9 films with (11-20) faces that contain tin are candidates. Goal: surface energy 1.38 J/m² within 0.05 J/m². The surface energy of each is computed in turn with PET-OMat-S in UPET 0.3.1. The mean nearest-neighbour distance of each candidate is known from earlier calculations:

```
candidate          crystal structure    film  mean nearest-neighbour distance (Å)
GeSn2C(11-20)                    R3m   7.8 Å                                2.307
GeSn2Pb(11-20)                  P3m1   9.2 Å                                2.774
AgPd2Sn2(11-20)                 P3m1   6.7 Å                                2.725
Sc2Ni2SnTe(11-20)                R3m   8.6 Å                                2.555
SiSnC2(11-20)                   P3m1   5.0 Å                                1.907
GeSn2Te2Se(11-20)               P3m1   4.3 Å                                2.798
CdSnTe3(11-20)                   R3m   8.8 Å                                2.867
Mg2PtSn(11-20)              P6_3/mmc  11.5 Å                                2.705
AuPd2Sn2(11-20)                 P3m1   8.9 Å                                2.714
```

The choice relies on earlier results for films with (11-20) faces that contain tin: where the mean nearest-neighbour distance is larger, the surface energy is mostly lower.

CdSnTe3(11-20) is calculated first: -0.01 J/m². The value is too low. GeSn2C(11-20), with a smaller mean nearest-neighbour distance of 2.307 Å, comes next and gives 0.48 J/m². That is too low. Next comes a crystal with a smaller mean nearest-neighbour distance: SiSnC2(11-20), at 1.907 Å. It gives 1.73 J/m². No remaining candidate has a mean nearest-neighbour distance between 1.907 Å and 2.307 Å, the range implied by the results so far and by the search rule. The search therefore ends without a match. Closest value: 1.73 J/m², for SiSnC2(11-20).